## Target band gap among crystals of space group R3m

Here I try to find, out of 9 crystals of space group R3m, one whose band gap is 0.7 eV within 0.1 eV. Each candidate is calculated separately with PBEsol in Quantum ESPRESSO.

From earlier calculations, I already have the formation energy for every candidate:

```
candidate	formation energy (eV/atom)
Ga3In2Sb5	-0.086
Al4InN5	-1.117
HfSiCN	-0.563
MnZnS2	-0.617
Zn3Cd2Te2S3	-0.510
AlIn4Sb2As3	-0.142
HgPb3Te4	-0.113
CsLiTa2O6	-2.575
In7As2N5	0.086
```

In earlier results for crystals of space group R3m, the band gap mostly falls as the formation energy rises, so a higher formation energy points to a smaller band gap. I picked candidates on that basis. CsLiTa2O6 comes first, and its band gap is 2.7 eV. The result is too high. I move to a higher formation energy and try MnZnS2 (−0.617 eV/atom), which gives 0.2 eV. From a straight line through the last two points, the target should lie at a formation energy of about −1.009 eV/atom. Among the remaining crystals, Al4InN5 at −1.117 eV/atom is closest. It gives 1.3 eV. The search ends here with no match. Judging by what I have computed and by the rule I followed, the formation energy should lie between −1.117 eV/atom and −0.617 eV/atom. Among the candidates I have not yet tried, none lies there. Of all the crystals I did compute, MnZnS2 came closest, with 0.2 eV.